This page records a search for the pressure that brings the Poisson's ratio of CsBr (CsCl type) to 0.303 (tolerance 0.002), using PET-OMAD-S in UPET. I have 0, 2, 4 and 8 GPa to choose from when setting up runs, and nothing in between.

First run: 4 GPa, result 0.285. The value is below the target. To see which direction raises it, I ran 2 GPa next and got 0.272.

By a straight line through the two latest results the target lies at about 6.8 GPa. At 8 GPa, the closest available, I get 0.303. That is within the tolerance, so the search ends here.